Share of Hg replaced by Cd and the mean nearest-neighbour distance of HgS (zinc blende)

In this example, runs with PET-OMAD-S in UPET are made at different settings of share of Hg replaced by Cd until the mean nearest-neighbour distance of HgS (zinc blende) lies within 0.0010 Å of 2.5323 Å. Only the settings 0, 25, 50, 75 and 100 % can be computed.

The first run, at 75 %, gives 2.5257 Å. The value is below the target. Since a single point gives no direction, a second run follows at 25 %. It gives 2.5318 Å. The target is reached within the tolerance after two runs, and the search ends here.